Among 10 crystals that contain nitrogen, I searched for one with a minimum direct gap of 1.3 eV, within 0.1 eV. The calculations used r2SCAN in VASP, one candidate per run. I took structures that had already been relaxed with PBE.

The mean atomic mass is already known for each candidate. Here it is:

| candidate | mean atomic mass (u) |
|---|---|
| AlIn3N4 (Pm) | 53.43 |
| Sc2GaN3 (C2/m) | 33.61 |
| Ti2Si2SN4O (Cm) | 25.60 |
| Sc2AlInN4 (P2/m) | 35.97 |
| YGaIn2N4 (Cm) | 55.54 |
| Si2CN4 (Aea2) | 17.74 |
| Al2GaN3 (Cm) | 27.62 |
| Sc5Ga2N7 (R-3m) | 33.02 |
| Sc3AlN4 (R-3m) | 27.23 |
| Sc4In3N7 (R3m) | 44.45 |

The choice was guided by earlier results for crystals that contain nitrogen. In those, a higher mean atomic mass mostly came with a smaller minimum direct gap.

The search began with Ti2Si2SN4O. That gives 2.4 eV.

The value is too high. Next came Sc2AlInN4, with a higher mean atomic mass of 35.97 u. That gives 1.9 eV.

Joining the last two results with a straight line, the target falls at a mean atomic mass of about 48.41 u. Of the remaining crystals, Sc4In3N7 is closest, at 44.45 u. It gives 1.8 eV.

That is too high. So the next candidate has a higher mean atomic mass: AlIn3N4, at 53.43 u. It gives 0.7 eV.

I stopped the search after four runs without a match. We were aiming for 1.3 eV. The results and the search rule put the wanted mean atomic mass between 44.45 u and 53.43 u. No candidate left untried has a mean atomic mass in that window. The closest was Sc4In3N7, with 1.8 eV.